# Finding a target electronic permittivity among crystals that contain sulfur

Among 13 crystals that contain sulfur, I searched for one with an electronic permittivity within 0.1 of 4.8, calculating the candidates one at a time with PBEsol in the unnamed code. For each candidate, the minimum direct gap is already known from earlier calculations. I collect these values in the following table.

| candidate | minimum direct gap (eV) |
|---|---|
| CuBS2 (I-42d) | 1.6 |
| AlAgSiS4 (I-4) | 3.0 |
| Zn2AlCuS4 (I-42m) | 1.7 |
| Be2InCuS4 (I-42m) | 1.6 |
| ThRbCuS3 (Cmcm) | 2.0 |
| MgCd5S6 (Cm) | 1.3 |
| Mg2Zn2CdS5 (I-4m2) | 2.0 |
| Zn2BeSe2S (P3m1) | 1.9 |
| CsInS2 (I4/mcm) | 2.1 |
| KAuS (Cmcm) | 2.1 |
| BeAg2GeS4 (I-4) | 1.3 |
| Al2CS (R3m) | 1.7 |
| AlCuS2 (R-3m) | 2.0 |

I relied on a trend seen in earlier results for crystals that contain sulfur: where the minimum direct gap is larger, the electronic permittivity mostly falls. My first calculation was for MgCd5S6. The result is 5.9. The result lies above the target, so the next candidate was Zn2AlCuS4, with a larger minimum direct gap of 1.7 eV. Its result is 6.5. The rule of thumb failed for Zn2AlCuS4, whose result moved away from the target. The minimum direct gap is not the only factor, so I went on with the search. Since the result is too high, the next candidate has a larger minimum direct gap. I chose CsInS2 (2.1 eV), which gives 4.9. So this is the crystal that the search was meant to find, reached after three runs.